The target is a volume per atom of 18.17 Å³ for CaZn2P2 (P-3m1), within 0.08 Å³, and the setting to find is the biaxial strain in the (10-10) plane. The runs used PBEsol in VASP 6.6.1. The setup allows runs at -3, -1.5, 0, +1.5 and +3 % and at no other settings.

Run one, at 0 %: 18.53 Å³.

The value so far is too high. Since stretching a crystal usually gives it more volume, the next run was -1.5 %, which gave 18.12 Å³.

That is close enough to 18.17 Å³, so no further runs are needed.